### A wanted density of states near the Fermi level among crystals that contain niobium

Which of 11 crystals that contain niobium has a density of states near the Fermi level of 0.32 states/eV per atom, within 0.03 states/eV per atom? Candidates are calculated one by one with PBEsol in VASP 6.6.1. Candidates and their mean nearest-neighbour distance, from earlier calculations:

| candidate | structure | mean nearest-neighbour distance (Å) |
|---|---|---|
| Hf2Nb3CN4 | Immm | 2.20 |
| NbWSiC | R3m | 2.26 |
| BaNb3O6 | R3m | 2.12 |
| HfNbSi2 | P4/mmm | 2.60 |
| Sc2Nb2Al3 | P6/mmm | 2.68 |
| Nb2VN3 | P-6m2 | 2.15 |
| ScNbCS | R3m | 2.31 |
| TaNbP2 | P-3m1 | 2.51 |
| TaNbCo5Ru | Pmm2 | 2.54 |
| Zr3Nb3SnSb | R3 | 2.77 |
| Nb2GaC | R-3m | 2.33 |

Earlier results for crystals that contain niobium show that a larger mean nearest-neighbour distance mostly goes with a higher density of states near the Fermi level. This guides the choice.

To begin, TaNbCo5Ru was calculated. It gives 1.01 states/eV per atom.

Too high. A crystal with a smaller mean nearest-neighbour distance comes next: BaNb3O6, at 2.12 Å. It gives 0.34 states/eV per atom.

With this result, the crystal sought is identified.